We want to find the pressure at which Cs4Ge3S3 (Fmm2) has a lattice parameter a of 8.8965 Å, give or take 0.0200 Å. To do so, we run calculations with CHGNet 0.3.0 in the chgnet package. Only the following settings can be computed: 0, 0.5, 1 and 1.5 GPa.

Starting at 1 GPa, the calculation returns 8.7771 Å.

The value so far is too low. Since pressure usually shortens the lattice parameters, the next setting to try is 0 GPa, on the side this points to. It gives 8.9817 Å.

A linear estimate from the last two runs puts the target near 0.42 GPa. The nearest setting we can use is 0.5 GPa, and it yields 8.8870 Å.

That result lies within the tolerance, and the search ends here, after three runs.